Using HSE06 in the unnamed plane-wave code, I vary the share of Au replaced by Ga until the lattice parameter c of AuSn (NiAs type) is 5.3445 Å to within 0.0100 Å. My runs have to be done at one of 0, 6.25, 12.5 and 25 %.

At 0 % the result is 5.5785 Å.

My starting point was already at the end of the range, and the result there was too high. That leaves only one direction to go, so the next run was 6.25 %, which gave 5.5414 Å.

Closer, but not there yet. Going further in the same direction, 12.5 % gives 5.4983 Å.

Still short of the target after a step the right way. I tried 25 %, further on: 5.3514 Å.

Close enough to 5.3445 Å. Search done.